The aim is to find which of 16 crystals of three elements has a band gap of 2.62 eV, within 0.30 eV, calculating one candidate at a time with GLLB-SC in GPAW. All structures come from an earlier relaxation with PBE. The table gives the known mean atomic mass of every candidate.

<table>
<tr><th>candidate</th><th>structure</th><th>mean atomic mass (u)</th></tr>
<tr><td>Ga2CdSe4</td><td>I-4</td><td>81</td></tr>
<tr><td>Ag2BrCl</td><td>R-3m</td><td>83</td></tr>
<tr><td>KNbO3</td><td>R3m</td><td>36</td></tr>
<tr><td>TiSi2O6</td><td>C222</td><td>22</td></tr>
<tr><td>Al3Ga2Sb5</td><td>Cm</td><td>83</td></tr>
<tr><td>PbTiO3</td><td>Amm2</td><td>61</td></tr>
<tr><td>ZnCd3S4</td><td>Cm</td><td>66</td></tr>
<tr><td>MgZn3Te4</td><td>P-43m</td><td>91</td></tr>
<tr><td>GePbBr4</td><td>C2/m</td><td>100</td></tr>
<tr><td>Ba2MgF6</td><td>P-3m1</td><td>46</td></tr>
<tr><td>GaAlAs2</td><td>P-4m2</td><td>62</td></tr>
<tr><td>ZrHfO4</td><td>P2_1/m</td><td>56</td></tr>
<tr><td>SrZn2As2</td><td>P-3m1</td><td>74</td></tr>
<tr><td>Ge2TeSe</td><td>R-3m</td><td>88</td></tr>
<tr><td>MgCO3</td><td>R-3c</td><td>17</td></tr>
<tr><td>Si3PbC4</td><td>P3m1</td><td>42</td></tr>
</table>

For crystals of three elements, earlier results indicate that band gap mostly falls where mean atomic mass is higher. The search uses this to pick candidates.

The search begins with PbTiO3, which gives 3.61 eV. Too high. Next is ZnCd3S4, whose mean atomic mass of 66 u is higher, with a result of 2.46 eV. With this result the crystal that was looked for has been found.